Goal: a minimum direct gap of 0.913 eV for Ga2AsP (P-4m2), within 0.010 eV, by tuning the biaxial strain in the (001) plane. Calculations: PBE+D3 in CP2K 2026.2. I can only run the calculations at -1.6, -0.8, 0, +0.8 and +1.6 %.

First setting tried: 0 %. Result: 0.847 eV.

The value is below the target. To find out which way to move, I ran -0.8 %, which gives 0.882 eV.

A straight line through the last two runs reaches the target at about -1.51 %. The nearest setting available is -1.6 %, which gives 0.915 eV.

This is within tolerance, so the search ends after three runs.

All runs from this entry, in the order I carried them out, are in the table below.

| strain (%) | minimum direct gap (eV) |
|---|---|
| 0 | 0.847 |
| -0.8 | 0.882 |
| -1.6 | 0.915 |